Matching a wanted formation energy within crystals of four elements

This section looks for a formation energy of -2.3773 eV/atom, within 0.0700 eV/atom, among 13 crystals of four elements. We compute the formation energy of each candidate separately, with r2SCAN in VASP 6.6.1.

Earlier calculations provide the mean nearest-neighbour distance for each candidate, as listed in the table.

| candidate | structure | mean nearest-neighbour distance (Å) |
|---|---|---|
| Mg2Hg4Se3S3 | P3m1 | 2.5575 |
| ZrTiPt2Si2 | Pmn2_1 | 2.5215 |
| Ba2NbSnO6 | Fm-3m | 2.2143 |
| Zr2Ta5NbSi4 | Cmm2 | 2.6349 |
| CdPb2Te2S | P-3m1 | 3.0222 |
| Cs2AuSbCl6 | Fm-3m | 2.8811 |
| Cd8Te3Se4S | P3m1 | 2.6566 |
| KNb2BiO6 | Fm-3m | 2.1810 |
| Y2TaP3O | Immm | 2.4051 |
| CsSnI2Cl | P4/mmm | 3.1974 |
| In4TeSe2S | Cm | 2.7683 |
| Sc3Ge2BiTe8 | Pm | 2.8507 |
| NaSc2AgSe4 | P4/mmm | 2.7396 |

In earlier results for crystals of four elements, the mean nearest-neighbour distance and the formation energy mostly rise together. A larger mean nearest-neighbour distance thus points to a higher formation energy. This guides the choice.

The search begins with CdPb2Te2S, which gives a formation energy of -0.5280 eV/atom. The value exceeds the target. A smaller mean nearest-neighbour distance is called for. KNb2BiO6 has 2.1810 Å and gives -2.3347 eV/atom. This is the crystal that was looked for. The search took two runs.